**A target ionisation energy among films that contain phosphorus**

Out of 11 films that contain phosphorus, one with an ionisation energy of 5.24 eV is sought, within 0.03 eV. Each candidate is calculated in turn with PBEsol in VASP. The table below gives the mean nearest-neighbour distance of every candidate, taken from earlier calculations.

\begin{tabular}{lrrr}
\hline
candidate & crystal structure & film & mean nearest-neighbour distance (Å) \\
\hline
ZnAlPS(11-20) & R3m & 5.7 Å & 2.29 \\
In3SbP2(100) & I-4m2 & 10.8 Å & 2.58 \\
Al3SbPN(010) & Cm & 5.4 Å & 2.09 \\
Al3P2N(11-20) & P3m1 & 3.6 Å & 2.07 \\
AlGa4P5(11-20) & R3m & 5.8 Å & 2.34 \\
GaPO4(100) & I-4 & 9.9 Å & 1.59 \\
Al2InP3(010) & Imm2 & 11.9 Å & 2.38 \\
GaIn4As3P2(11-20) & R3m & 8.4 Å & 2.52 \\
Ga2PN(11-20) & R3m & 3.5 Å & 1.96 \\
Ga5As3P2(100) & Imm2 & 7.9 Å & 2.37 \\
Ga2In2AsP2N(11-20) & – & 8 Å, N at the surface & 2.19 \\
\hline
\end{tabular}

Among films that contain phosphorus, a larger mean nearest-neighbour distance mostly goes with a lower ionisation energy, according to earlier results. The search uses this as a guide.

Al3P2N(11-20) is calculated first. The result is 5.70 eV. Too high. The search moves to a larger mean nearest-neighbour distance and takes Ga2In2AsP2N(11-20) (2.19 Å). Its result is 5.23 eV. The result meets the target value 5.24 eV. This crystal is the one sought, found after two runs.